We look for the pressure that brings the lattice parameter a of LiCl (rock salt) to 4.738 Å, to within 0.020 Å, calculating with r2SCAN in VASP 6.6.1. Calculations were possible only at 0, 3, 6 and 12 GPa.

The first run, at 0 GPa, gives 5.091 Å. The value so far is too high. Since pressure usually shortens the lattice parameters, the next setting should lie on the side that corrects this, so we try 6 GPa, which gives 4.883 Å. A straight line through the last two runs reaches the target at about 10.2 GPa. The nearest available setting is 12 GPa, which gives 4.750 Å. Since the result now agrees with the target within the tolerance, no further runs are needed.